The task is to find the strain along [100] under uniaxial stress at which the band gap of Al7InN8 (Cm) reaches 2.64 eV, within 0.01 eV. We answer it with PBEsol calculations in VASP 6.6.1. Here the available settings are -0.8, 0, +0.8 and +1.6 %, and results exist for no others.

We begin at 0 % and obtain 2.59 eV. The value is below the target, but one run alone does not show the direction, so we try +0.8 % next and obtain 2.53 eV. Taking the last two runs as points on a straight line puts the target at roughly −0.67 %. Running at −0.8 %, as near to that as the settings allow, gives 2.65 eV. That is close enough to the target, and the search is complete after three runs.